We run Quantum ESPRESSO 7.5 with PBEsol on InS (single layer) and change the strain along the line at right angles to a shortest lattice vector under uniaxial stress until the electron affinity lands on 4.584 eV, within 0.006 eV. The settings we can actually compute are -1.5, -0.75, 0, +0.75 and +1.5 %, and that is the full list.

Running first at 0 %, we get 4.525 eV.

That lands below the target. To see which way to go, we run a second time at +1.5 % and get 4.587 eV.

We are within the tolerance now, so we can stop. In total it takes two runs.

If we interpolate between the runs, we hit exactly 4.584 eV at about +1.427 %.